This page tracks a search for the strain along [0001] under uniaxial stress that brings the volume per atom of Al2GaN3 (P3m1) to 11.00 Å³ within 0.01 Å³, with each run done in VASP at the PBEsol level. The calculations can only be carried out at 0, +1, +2 and +3 %, so the answer has to come from among these settings.

The first run, at 0 %, gives 10.78 Å³. Our current value is too low. Physics points the way here: stretching a crystal usually gives it more volume. Following that, we moved to +2 % and obtained 10.92 Å³. Fitting a straight line through the two most recent results gives about +3.1 %, and the nearest setting, +3 %, yields 11.00 Å³. The result is within the tolerance, which completes the search after three runs.